The target is a band gap of 0.823 eV, within 0.200 eV, and the candidates are 12 crystals that contain silicon. Calculations with MS2 in GPAW are run for one of them at a time. For the structures themselves we relied on a previous relaxation with r2SCAN.

For every candidate we already have the mean atomic mass, and the table gives it.

| candidate | mean atomic mass (u) |
|---|---|
| Ti2TaNbSi8 (Pm) | 49.52 |
| Si3Ge2SnC2 (Pm) | 46.53 |
| TaNbW2Si6Ge2 (Pm) | 79.61 |
| SiGe (Imm2) | 50.36 |
| YScSi2O7 (C2) | 27.46 |
| SiGeN2O (P2_1) | 28.95 |
| ZrSi5Ge6 (P3m1) | 55.62 |
| ZrTiSi2Ge2 (P2) | 56.75 |
| Hf2SiPbO8 (Pm) | 60.02 |
| SiGeO4 (P321) | 27.45 |
| Si2GeSn (Cm) | 61.88 |
| SiGe (P3m1) | 50.36 |

Earlier results for crystals that contain silicon show that those with a higher mean atomic mass mostly have a smaller band gap, and this guides the choice. Our first choice is TaNbW2Si6Ge2. The result is 0.000 eV. We are below the target, so we move to a lower mean atomic mass and take Si2GeSn (61.88 u). The result is 0.336 eV. Too low. The next candidate, ZrTiSi2Ge2, has a lower mean atomic mass of 56.75 u and gives 0.000 eV. ZrTiSi2Ge2 did not behave as the rule of thumb predicts, since its result moved away from the target. So the mean atomic mass is not everything, and we continue. Since the value is too low, we pick a candidate with a lower mean atomic mass. That is SiGe (Imm2), at 50.36 u, which yields 0.914 eV. This is the crystal we were looking for, and the search ends here.